The target is a density of 5.04 g/cm³ for AlGaIn2Sb4 (Fmm2), with a tolerance of 0.01 g/cm³. The setting varied is the biaxial strain in the (001) plane. Each run uses PBE in VASP 6.6.1. Runs were possible only at the settings -1.5, -0.75, 0, +0.75 and +1.5 %.

At 0 %, the calculation yields 5.09 g/cm³. The value obtained so far is too high. Since stretching a crystal usually lowers its density, the search moves to +1.5 %. This run gives 5.01 g/cm³.

The last two runs suggest, on a straight line, a setting of about +0.94 %. The closest available choice is +0.75 %, which gives 5.05 g/cm³. The result is within the tolerance. No further runs are needed.